Task: among 12 crystals of the CsCl type, identify one whose maximum zone-centre phonon frequency without LO shift is 190.1 cm⁻¹ to within 7.0 cm⁻¹. The maximum zone-centre phonon frequency without LO shift is obtained with r2SCAN calculations in VASP 6.6.1, one crystal at a time.

We begin with the bulk modulus of each candidate, known from earlier calculations.

```
candidate  bulk modulus (GPa)
NbW                    243.23
YCu                     75.03
TiCo                   160.64
ScPt                   149.45
FeCo                   199.43
CoSi                   219.19
ThP                    109.86
YAg                     71.92
AlPd                   172.73
YAu                     93.97
TiRu                   230.70
VMo                    238.54
```

In earlier results for crystals of the CsCl type, the bulk modulus and maximum zone-centre phonon frequency without LO shift mostly rise together, a higher bulk modulus going with a higher maximum zone-centre phonon frequency without LO shift. This shapes the choice.

First, TiRu: 230.4 cm⁻¹.

Since the value exceeds the target, we choose a lower bulk modulus: FeCo (199.43 GPa), which gives 275.8 cm⁻¹.

Contrary to the rule of thumb, FeCo took the result further from the target. The bulk modulus alone does not decide the matter, and we go on. Since the value exceeds the target, we choose a lower bulk modulus: ThP (109.86 GPa), which gives 185.8 cm⁻¹.

That matches the target within the tolerance, and the search is complete after three runs.